Sought: the shear strain between [1-100] and [0001] at which PtS2 (CdI2 type) has a minimum direct gap of 1.115 eV, within 0.005 eV. Calculated with r2SCAN in Quantum ESPRESSO 7.5. Geometries come from a prior relaxation with HSE06+D3. The settings open to calculation are 0, +1.12, +2.25 and +3.38 %, and no others.

The search starts at 0 %, with a result of 1.164 eV.

Because the first run, at the end of the range, already came out too high, the search moves to the remaining side and continues with +2.25 %: 1.112 eV.

This meets the target within the tolerance. The search ends after two runs.